Which of 13 zirconium-doped crystals that contain germanium has a change in volume per atom of 1.485 %, within 0.200 %? To answer this, r2SCAN calculations are run in the unnamed code on one candidate after another.

The following table collects the distance to the site's neighbours of every candidate, taken from earlier calculations.

| candidate | crystal structure | defect | mean distance to neighbours (Å) |
|---|---|---|---|
| W3Si5Ge | Fmm2 | Zr-doped, cell of 27 atoms | 2.6908 |
| Hf4Co7Ge6 | Im-3m | Zr-doped, cell of 34 atoms | 2.7869 |
| Hf5Ge3 | P6_3/mcm | Zr-doped, cell of 32 atoms | 3.2215 |
| YAuGe | P6_3mc | Zr-doped, cell of 24 atoms | 3.1930 |
| Ti4Si3Ge | Fmmm | Zr-doped, cell of 32 atoms | 2.8466 |
| Sc2Au2GeSn | P-4m2 | Zr-doped, cell of 24 atoms | 2.7256 |
| Hf2Ge | I4/mcm | Zr-doped, cell of 24 atoms | 3.2103 |
| YGe3 | Cmcm | Zr-doped, cell of 32 atoms | 2.9659 |
| LaPd2Ge2 | I4/mmm | Zr-doped, cell of 25 atoms | 3.2765 |
| Ti5Ge3O | P6_3/mcm | Zr-doped, cell of 36 atoms | 2.6952 |
| Sc5Ge3 | P6_3/mcm | Zr-doped, cell of 32 atoms | 2.8826 |
| HfGeO4 | I4_1/a | Zr-doped, cell of 24 atoms | 2.2066 |
| WSiGe | Pmmn | Zr-doped, cell of 24 atoms | 2.7452 |

Earlier results for zirconium-doped crystals that contain germanium indicate that a larger distance to the site's neighbours mostly goes together with a smaller change in volume per atom. The choice of candidates was based on this.

Starting with Zr-doped YAuGe, the calculated change in volume per atom is -1.469 %. With the result too low, Zr-doped W3Si5Ge is chosen next for its smaller distance to the site's neighbours of 2.6908 Å. It gives 2.216 %. A linear estimate from the two most recent results places the target near a distance to the site's neighbours of 2.7904 Å. Among the crystals left, Zr-doped Hf4Co7Ge6, with 2.7869 Å, is closest and yields 0.225 %. By a linear estimate from the last two runs, the target lies at a distance to the site's neighbours of about 2.7261 Å. The calculation for the nearest remaining candidate, Zr-doped Sc2Au2GeSn with 2.7256 Å, gives 0.270 %. As this is below the target, the next candidate is Zr-doped Ti5Ge3O, whose distance to the site's neighbours of 2.6952 Å is smaller. Its calculation yields 1.478 %. Since this lies within the tolerance, the crystal in question is the one sought, and the search stops after five runs.